One of 11 crystals that contain copper is wanted with a formation energy of 0.23 eV/atom, within 0.03 eV/atom. Candidates are calculated one at a time with LDA, using SIESTA 5.4.2.

Previous calculations supply the starting point here, namely the mean nearest-neighbour distance of each candidate:

\begin{tabular}{lrr}
\hline
candidate & structure & mean nearest-neighbour distance (Å) \\
\hline
MgCu2SiS4 & I-42m & 2.21 \\
NiCu2Ag & P4/mmm & 2.56 \\
CuPt & R-3m & 2.61 \\
Nb2CuAg & P4mm & 2.70 \\
CuAuPd4Sn2 & Pmmm & 2.76 \\
ZnCu2GeSe2S2 & Fmm2 & 2.29 \\
CuPd & CsCl type & 2.54 \\
KCuAs & P6\_3/mmc & 2.67 \\
AlGaCu2Se4 & I-4 & 2.40 \\
GaCuSe2 & I-42d & 2.40 \\
Al2CuAsSe2 & I-4m2 & 2.40 \\
\hline
\end{tabular}

Among crystals that contain copper, the mean nearest-neighbour distance and the formation energy tend to rise together in earlier results, so a larger mean nearest-neighbour distance points to a higher formation energy. This helps decide where to look. The calculation begins with MgCu2SiS4 and returns -0.83 eV/atom. Being too low, the result points towards a larger mean nearest-neighbour distance, so Nb2CuAg is tried next. Its mean nearest-neighbour distance is 2.70 Å, and it yields 0.23 eV/atom. With that, the target of 0.23 eV/atom is met within the tolerance, and the search has found its crystal after two runs.